Matching a required elastic constant C12 within a set of crystals that contain arsenic

Which of 12 crystals that contain arsenic reaches an elastic constant C12 of 123 GPa, within 4 GPa, is settled by calculation. With MACE-MPA-0 in MACE, the candidates are treated one at a time.

We begin from the volume per atom of the candidates, available from earlier calculations and listed below.

| candidate | volume per atom (Å³) |
|---|---|
| InNi6As (P4/mmm) | 12.3 |
| FeMoAsP (P3m1) | 13.9 |
| AlIn3As3N (P3m1) | 24.1 |
| BaCuRuAs2 (I-4m2) | 21.5 |
| LaRu3As2 (P6/mmm) | 17.8 |
| Al2SbAs (P-4m2) | 26.4 |
| Li4GaIn2As (R-3m) | 17.9 |
| Al2GaB3As6 (P3m1) | 18.6 |
| InBAsN (R3m) | 15.4 |
| AlIn4As3P2 (R3m) | 27.0 |
| MnWAsP (P3m1) | 14.2 |
| Ba3Zn3As2TeO14 (P321) | 15.7 |

For crystals that contain arsenic, previous results indicate that the volume per atom and the elastic constant C12 tend to move in opposite directions, those with a larger volume per atom mostly having a lower elastic constant C12. We use this to pick candidates.

Starting with LaRu3As2, we find an elastic constant C12 of 87 GPa. The result lies below the target. We therefore turn to a crystal with a smaller volume per atom, namely InNi6As (12.3 Å³), and obtain 141 GPa. The two latest results, taken on a straight line, point to a volume per atom of roughly 14.1 Å³. We choose MnWAsP, whose volume per atom of 14.2 Å³ is the nearest remaining, and obtain 103 GPa. A straight line through the last two points meets the target at a volume per atom of about 13.2 Å³. The nearest candidate left, FeMoAsP with 13.9 Å³, gives 121 GPa. This crystal satisfies the search, which ends here after four runs.